One at a time, 12 crystals that contain selenium are calculated with rev-vdW-DF2 in Quantum ESPRESSO until one has a mean nearest-neighbour distance of 2.84 Å, within 0.02 Å.

The mean atomic mass of each candidate is already known and is listed below.

```json
[
  {"candidate": "PbSe", "structure": "Cmcm", "mean atomic mass (u)": 143.09},
  {"candidate": "WSe2", "structure": "R3m", "mean atomic mass (u)": 113.93},
  {"candidate": "NbMo3Se8", "structure": "P-6m2", "mean atomic mass (u)": 84.38},
  {"candidate": "Nb2W2Te3Se5", "structure": "P3m1", "mean atomic mass (u)": 110.93},
  {"candidate": "NbReW2Se8", "structure": "Pmm2", "mean atomic mass (u)": 106.55},
  {"candidate": "ReWSe4", "structure": "P-6m2", "mean atomic mass (u)": 114.32},
  {"candidate": "As2Te2Se", "structure": "R-3m", "mean atomic mass (u)": 96.80},
  {"candidate": "Cu2SeS", "structure": "P4mm", "mean atomic mass (u)": 59.53},
  {"candidate": "Ge2Sn2TeSe2S", "structure": "Pm", "mean atomic mass (u)": 87.54},
  {"candidate": "GeSeS", "structure": "P3m1", "mean atomic mass (u)": 61.22},
  {"candidate": "Mo2SeS3", "structure": "P3m1", "mean atomic mass (u)": 61.18},
  {"candidate": "SnPbSe2", "structure": "P4mm", "mean atomic mass (u)": 120.96}
]
```

For crystals that contain selenium, earlier results link a higher mean atomic mass with a larger mean nearest-neighbour distance in most cases. That trend steers the choice of candidate.

For ReWSe4, the first candidate, the mean nearest-neighbour distance is 2.54 Å.

Too low. The next candidate should have a higher mean atomic mass, so PbSe (143.09 u) is tried. It gives 2.84 Å.

The crystal matches the target of 2.84 Å, so no further crystals need checking.